Finding the share of Ti replaced by Ta that sets the volume per atom of BaTiO3 (cubic perovskite)

We wish to know the share of Ti replaced by Ta at which the volume per atom of BaTiO3 (cubic perovskite) comes to 12.722 Å³, give or take 0.050 Å³. Calculations with r2SCAN, carried out in the unnamed plane-wave code, will settle the question. Runs are available at 0, 33.3, 66.7 and 100 % only, so the answer must be sought among these settings.

We begin at 100 % and obtain 13.699 Å³.

The opening run, at an extreme setting, gave too high a value. That leaves settings on a single side. Next is 33.3 %, with a result of 13.130 Å³.

Not far enough yet, although the direction is right. A run further on, at 0 %, returns 12.743 Å³.

This lies within the tolerance, so we are finished after three runs.